Target formation energy within crystals of space group Immm

This search covers 14 crystals of space group Immm. It seeks a formation energy of −2.33 eV/atom (tolerance 0.08 eV/atom) and calculates it with PBE+U in VASP for one candidate at a time. Each candidate's mean atomic mass is known beforehand, as listed below.

| candidate | mean atomic mass (u) |
|---|---|
| Gd3Ga5Ni2Ge4 | 88 |
| Gd3Fe4Ge4 | 90 |
| BaSrMn4O8 | 41 |
| Ba2CrCu2O5 | 53 |
| BaCaV2O7 | 36 |
| MnZn2O3 | 39 |
| Gd2Ho4AlNi2 | 124 |
| SrEu2Ni6As6 | 80 |
| SrEu2Co6P6 | 62 |
| Nd2EuZn11 | 83 |
| EuPtGe2 | 123 |
| EuDyRh2As4 | 102 |
| Gd3Ga8Pt3 | 115 |
| SrCa2Co2O5 | 37 |

Earlier results for crystals of space group Immm show that those with a higher mean atomic mass mostly have a higher formation energy. This guides the choice here. Gd3Fe4Ge4 is run first and yields −0.44 eV/atom. Above the target. A lower mean atomic mass is tried with SrCa2Co2O5 (37 u), which gives −2.38 eV/atom. SrCa2Co2O5 meets the target with −2.38 eV/atom, after two runs.